Tuning the minimum direct gap of CdF2 (fluorite) by pressure

We seek the pressure for which the minimum direct gap of CdF2 (fluorite) equals 3.65 eV within 0.02 eV. The calculations are done with PBEsol using the unnamed plane-wave code. Runs were possible only at the settings -2, -1, 0, 0.9, 2.1, 4.5, 9, 15, 22.5 and 30 GPa.

The first run, at 0 GPa, gives 3.43 eV. This is too low. One run does not show which direction to go, so a second run is made at 2.1 GPa. It gives 3.47 eV. A linear estimate from the last two points puts the target near 11.55 GPa. We run at 9 GPa, the closest setting available. The result is 3.57 eV. The last two runs suggest, on a straight line, a setting of about 14.52 GPa. The closest available choice is 15 GPa, which gives 3.64 eV. This is close enough to the target value of 3.65 eV. The search therefore ends.

Each run mentioned so far appears in the table below. Rows follow the order in which the runs were made.

\begin{tabular}{lr}
\hline
pressure (GPa) & minimum direct gap (eV) \\
\hline
0 & 3.43 \\
2.1 & 3.47 \\
9 & 3.57 \\
15 & 3.64 \\
\hline
\end{tabular}